The question is at which pressure the lattice parameter c of Fe2SiSn (P-6m2) equals 7.68 Å, to within 0.01 Å. It is answered by PBEsol calculations carried out in GPAW. Runs are available only at the following settings: 0, 3, 6 and 9 GPa.

The first run is made at 0 GPa and gives 7.80 Å. Because pressure usually shortens the lattice parameters, and the value obtained so far is too high, the search moves to 6 GPa. This run gives 7.68 Å. The tolerance is met. No further runs are made.